Calculations with r2SCAN in VASP are used to find which of 14 crystals of space group Cm has an effective electron mass of 0.52 mₑ. Candidates are taken one by one, and a deviation of up to 0.04 mₑ is accepted. The crystal structures were relaxed beforehand with PBE. For each candidate, the minimum direct gap is already known from previous calculations. The table lists these values.

<table>
<tr><th>candidate</th><th>minimum direct gap (eV)</th></tr>
<tr><td>Ge2Sn2Te3Se</td><td>0.6</td></tr>
<tr><td>LuGa3O6</td><td>2.9</td></tr>
<tr><td>Al3Ga4InN8</td><td>2.2</td></tr>
<tr><td>MgGeO3</td><td>0.6</td></tr>
<tr><td>La2LuY3O9</td><td>4.2</td></tr>
<tr><td>YScGa2N4</td><td>1.7</td></tr>
<tr><td>LuTa2BiSe8</td><td>0.9</td></tr>
<tr><td>GaIn3P4</td><td>0.9</td></tr>
<tr><td>Sn2Pb3SeS4</td><td>0.3</td></tr>
<tr><td>ScInN2</td><td>1.9</td></tr>
<tr><td>CdPb4Te2Se3</td><td>1.0</td></tr>
<tr><td>MgCdSn2O6</td><td>1.7</td></tr>
<tr><td>Y2GaInN4</td><td>1.3</td></tr>
<tr><td>TaNbAl2O8</td><td>3.5</td></tr>
</table>

Previous results for crystals of space group Cm suggest a link: a larger minimum direct gap mostly comes with a larger effective electron mass. The choice of candidates follows this. Y2GaInN4 is calculated first. The result is 0.16 mₑ. The value lies below the target, so the next candidate needs a larger minimum direct gap. ScInN2, with 1.9 eV, gives 0.52 mₑ. That settles it: this is the crystal that was looked for.